Suppose we need a crystal with a volume per atom of 27.84 Å³, within 0.40 Å³, from a set of 11 crystals that contain sulfur. Calculations with PBEsol in the unnamed code are done for one candidate after another.

We already know the mean atomic mass of every candidate, as the table below shows.

| candidate | structure | mean atomic mass (u) |
|---|---|---|
| CdSn4S5 | I4 | 74.8 |
| Sn4Te2SeS | P2/m | 105.1 |
| NaTiS2 | R-3m | 33.7 |
| CdPb2SeS2 | P-3m1 | 111.7 |
| Cu3SbS4 | I-42m | 55.1 |
| Sn4S5 | I4/m | 70.6 |
| Cd4Se3S | Cm | 89.8 |
| Cd4Se3S | Pmmm | 89.8 |
| Pd2TeSeS2 | P2_1 | 80.6 |
| Zn2InCuS4 | I-42m | 54.7 |
| Pb4Se3S | Pmmm | 137.2 |

Earlier results help here. Among crystals that contain sulfur, those whose mean atomic mass is higher mostly have a volume per atom that is larger, and this guides the choice.

A first calculation for Pd2TeSeS2 yields a volume per atom of 21.70 Å³. Being below the target, this points to a higher mean atomic mass, so we try Pb4Se3S at 137.2 u. It yields 27.74 Å³. This is the crystal we wanted, and the search ended after two runs.